The task is to find the biaxial strain in the (100) plane at which TiSnPb2O6 (Pmm2) has an in-plane stress of -1.3 GPa, to within 0.2 GPa. Calculations with PBE, performed in VASP, provide the answer. Runs are available at -1.5, -0.75, +0.75 and +1.5 % and at no other settings.

Starting at -1.5 %, the value comes out as -2.8 GPa. The value obtained so far is too low. Since more stretching needs more tensile stress, the next run uses +0.75 %, which gives 1.1 GPa.

According to a straight line through the last two points, the target lies at roughly -0.63 %. At -0.75 %, the nearest available setting, the value is -1.3 GPa. With this value the target of -1.3 GPa is met within the tolerance, and the search is finished.